## Biaxial strain in the (0001) plane as a means of setting the density of Zn2SeS (P3m1)

The aim is to find the biaxial strain in the (0001) plane that brings the density of Zn2SeS (P3m1) to 4.950 g/cm³ with a tolerance of 0.010 g/cm³. Calculations are carried out at the revPBE+D3 level in GPAW. The search is restricted to the discrete settings -1.5, 0, +1.5 and +3 %.

The search begins at 0 %, where the value is 4.844 g/cm³.

The result to date is too low. It is established that stretching a crystal usually lowers its density, so the search continues with -1.5 %, for which a value of 4.945 g/cm³ is obtained.

Agreement with 4.950 g/cm³ is thus achieved within the tolerance, concluding the search after two runs.